Searching among crystals of space group R-3m that contain molybdenum for a wanted Young's modulus

Which of 11 crystals of space group R-3m that contain molybdenum has a Young's modulus of 223 GPa, within 10 GPa? We calculate the Young's modulus one candidate at a time with PBEsol in VASP. For each candidate, the formation energy from earlier calculations is listed here.

| candidate | formation energy (eV/atom) |
|---|---|
| Ti2MoB6 | -0.9049 |
| NaMoO2 | -1.7596 |
| TiMo3 | -0.1132 |
| ZrMoSi2 | -0.2966 |
| NbMo2B6 | -0.5010 |
| Ta2Mo3 | -0.1714 |
| TiMo2B6 | -0.6309 |
| TaMo2B6 | -0.4740 |
| Ta2MoB6 | -0.5774 |
| Nb2MoB6 | -0.6366 |
| V2MoB6 | -0.6405 |

Among crystals of space group R-3m that contain molybdenum, a higher formation energy has mostly gone with a lower Young's modulus in earlier results, and this guides which candidate we try.

The first candidate is Ti2MoB6, with a Young's modulus of 581 GPa.

The last value is too high. A higher formation energy points to TiMo3, at -0.1132 eV/atom, which gives 225 GPa.

The result is close enough to 223 GPa, so we have found the crystal we were after.